We have 11 crystals with the zinc-blende structure. We want one with a transverse speed of sound of 1.447 km/s, give or take 0.100 km/s. Each candidate is calculated separately with PBEsol in GPAW. Before any run, we have the mean atomic mass of each candidate. It is listed below.

| candidate | mean atomic mass (u) |
|---|---|
| TaC | 96.5 |
| NbC | 52.5 |
| TiC | 29.9 |
| GaSb | 95.7 |
| GeC | 42.3 |
| YP | 59.9 |
| AuS | 114.5 |
| NiSe | 68.8 |
| GaBi | 139.4 |
| CuBr | 71.7 |
| SiC | 20.0 |

Among crystals with the zinc-blende structure, earlier results link the two properties. A higher mean atomic mass mostly comes with a lower transverse speed of sound. That guides the next choice.

1. We calculate NiSe first and get 1.333 km/s.
2. The value is below the target. Next comes a crystal with a lower mean atomic mass: NbC, at 52.5 u. Its result is 3.264 km/s.
3. Too high. We move to YP, whose mean atomic mass is higher at 59.9 u. That gives 1.414 km/s.

That result falls inside the tolerance. The search ends here with this crystal, after three runs.